## The band gap of BaCl2 (P-62m) as a function of the strain along [0001] under uniaxial stress

This search aims to find the strain along [0001] under uniaxial stress at which BaCl2 (P-62m) attains a band gap of 6.50 eV, to within 0.01 eV, using PBE0@PBE calculations in GPAW 26.7.0. All structures had previously been relaxed with PBEsol, a different method from the one used for the properties. Only the settings -3, -2, -1 and 0 % were available for the calculations, and any answer must be drawn from them.

The first run, at 0 %, gives 6.62 eV.

With the first run at a limit of the range and its value too high, the search could move in one direction only. It turned next to -1 %, and the result was 6.56 eV.

The straight line through the two latest points crosses the target at about -2.0 %, and the nearest available setting, -2 %, yields 6.50 eV.

With 6.50 eV at -2 %, the target of 6.50 eV is met, and the search ends after three runs.